Target: a maximum atomic spin moment of 0.4 μB, within 0.1 μB, among 11 crystals of space group P4/mmm. Calculations are rVV10 in VASP 6.6.1, one candidate per run. I used structures relaxed beforehand with PBEsol.

Here is the density of states near the Fermi level of each candidate, as known from earlier work:

```
candidate,DOS within 0.2 eV of the Fermi level (states/eV per atom)
ZrHfV2N4,0.680
MnAl,0.553
Mn2CdSi,0.540
Sr2TiFeO6,0.199
Sr2FeRuO6,0.487
MnAl2Ir,0.517
BaMnAu2,0.642
MnAl2Co,0.647
FeNi,0.647
TiCu2Au,0.763
MnAl2Ni,0.546
```

Previous results for crystals of space group P4/mmm link a higher density of states near the Fermi level with a smaller maximum atomic spin moment in most cases, and I choose the next candidate with that in mind. Starting with Mn2CdSi, I get a maximum atomic spin moment of 2.2 μB. Above target. Next candidate: TiCu2Au, density of states near the Fermi level 0.763 states/eV per atom, which is higher. It gives 0.3 μB. Close enough to 0.4 μB. This is the one.